Among 11 crystals that contain tungsten, one with a formation energy of 0.21 eV/atom, within 0.02 eV/atom, was sought. The formation energy was calculated for one candidate at a time with UPET at the PET-OMAD-S level.

The candidates are listed below together with their volume per atom, taken from earlier calculations.

| candidate | volume per atom (Å³) |
|---|---|
| TiTa2WSi4 (Pmm2) | 15.03 |
| Ag3Ir3W4Mo2 (Pm) | 15.14 |
| TiTa2WSi4Ge4 (C222) | 14.71 |
| Ta3WC4 (Pmmm) | 10.77 |
| W2N (I4_1/amd) | 11.95 |
| TiWC2 (R-3m) | 10.03 |
| VWC (Pmn2_1) | 11.46 |
| NbW2CN2 (P-6m2) | 10.35 |
| HfWC2 (P4/mmm) | 11.12 |
| TaNb2WC4 (R3m) | 10.82 |
| W4N3 (I4/mmm) | 10.89 |

For crystals that contain tungsten, it was found earlier that the formation energy is mostly higher where the volume per atom is larger. This trend is used in selecting candidates.

Ta3WC4 was calculated first, yielding a formation energy of -0.46 eV/atom.

The value falls short of the target. Accordingly, Ag3Ir3W4Mo2, whose volume per atom is larger at 15.14 Å³, was calculated next and yielded 0.21 eV/atom.

This crystal meets the tolerance and is recorded as the result of the search, which required two runs.